Among 10 films that contain aluminium, we look for one with an electron affinity of 3.70 eV, to within 0.07 eV. Candidates are calculated one after another with rev-vdW-DF2 in CP2K. The crystal structures had been relaxed with r2SCAN before these calculations. Table: band gap for each candidate, taken from earlier calculations.

```
candidate        crystal structure    film  band gap (eV)
Al4GaSb5(100)                 Imm2   8.7 Å           0.78
Sc3AlN4(11-20)                R-3m   7.8 Å           0.24
Al2GaAsP2(010)                Imm2   5.9 Å           0.43
ScAl5N6(010)                  C2/m  13.2 Å           0.99
AlInO3(10-10)             P6_3/mmc   5.7 Å           1.48
AlBN2(11-20)                   R3m   7.1 Å           2.08
AlInTl2Se4(100)              I-42m   8.0 Å           0.99
AlAs(10-10)               wurtzite   3.5 Å           2.57
AlGa3PN3(010)                   Cm   6.7 Å           1.55
GaAlN2(010)                     Cm   7.9 Å           2.16
```

Earlier results hold a useful trend for films that contain aluminium. Their electron affinities mostly fall as their band gaps rise, so a larger band gap points to a smaller electron affinity, and this guides the choice.

The calculation for AlInO3(10-10), the first candidate, gives 4.68 eV. Above the target: the next choice is AlAs(10-10), with a larger band gap of 2.57 eV, giving 3.20 eV. A straight line through the last two points reaches the target at a band gap near 2.20 eV. Closest among the rest is GaAlN2(010), with 2.16 eV, giving 3.69 eV. This crystal is the one sought, and the search ends.